To find which of 14 point defects in crystals that contain tungsten has a change in volume per atom of 6.2 %, within 0.3 %, we run r2SCAN+D3(BJ) calculations in VASP on one candidate at a time.

Here is the distance to the site's neighbours of each candidate, as found in earlier calculations.

| candidate | crystal structure | defect | mean distance to neighbours (Å) |
|---|---|---|---|
| WTeS | P3m1 | P-doped, cell of 36 atoms | 2.4149 |
| HfWS4 | P-6m2 | 25% P | 2.7049 |
| W2Mo2Se3S5 | P3m1 | Cl-doped, cell of 36 atoms | 2.5380 |
| W5Te4Se2S4 | Cm | 20% Sb | 2.7675 |
| WMoTe2SeS | Cm | Sn-doped, cell of 24 atoms | 2.7893 |
| WMo3S8 | Imm2 | Bi-doped, cell of 24 atoms | 2.6111 |
| W2TeSe2S | P3m1 | P-doped, cell of 24 atoms | 2.4061 |
| WMoTe2Se2 | P3m1 | V-doped, cell of 24 atoms | 2.5822 |
| WTeSe | P-6m2 | Bi-doped, cell of 24 atoms | 3.0266 |
| VWMo2S8 | Pmm2 | 6.25% As | 2.5320 |
| WAsI | Pm | 25% Nb | 2.8375 |
| WSe2 | P6_3/mmc | Rh-doped, cell of 24 atoms | 2.5592 |
| NbReW2S8 | Pmm2 | Ta-doped, cell of 24 atoms | 2.4438 |
| W3MoTe4Se4 | Pm | 12.5% Br | 2.5962 |

Among point defects in crystals that contain tungsten, a larger distance to the site's neighbours mostly goes with a larger change in volume per atom, according to earlier results. This helps us choose. First comes Sn-doped WMoTe2SeS: 2.5 %. This lies below the target. A crystal with a larger distance to the site's neighbours comes next, namely Bi-doped WTeSe (3.0266 Å), and the result is 6.2 %. Bi-doped WTeSe meets the target with 6.2 %, after two runs.